The task is to find the biaxial strain in the (0001) plane at which TiSiC2 (P3m1) has a mean nearest-neighbour distance of 1.927 Å. A result within 0.001 Å counts. We use PBE in SIESTA. We can only run the calculation at a fixed set of settings. These are -2, -1, 0, +1 and +2 %.

The first run is at +2 %. It gives 1.944 Å. So far the value is too high. Since stretching a crystal usually moves its atoms apart, the search moves to 0 %. That run gives 1.935 Å.

From a straight line through the last two results, we expect the target near -1.8 %. The nearest setting on offer is -2 %. There we get 1.927 Å. That is within the tolerance, so the search ends.